To find the biaxial strain in the (110) plane at which the mean nearest-neighbour distance of NaMnAs (P4/nmm) is 2.5966 Å, within 0.0020 Å, I ran a series of calculations with LDA in CP2K. The settings open to us are -2.4, -1.2, 0, +1.2 and +2.4 %, and no other values can be run.

The first setting was +2.4 %, with a result of 2.6438 Å. Since the value was too high and stretching a crystal usually moves its atoms apart, the sensible next step was 0 %. It gave 2.6385 Å. Going on in the same direction, to -1.2 %, seemed the natural next step, since the last one had not gone far enough. The result there was 2.6179 Å. On a straight line through the previous two points the target falls at about -2.4 %. Taking the nearest setting, -2.4 %, gave 2.5966 Å. Since this lies within the tolerance, the search was complete after four runs.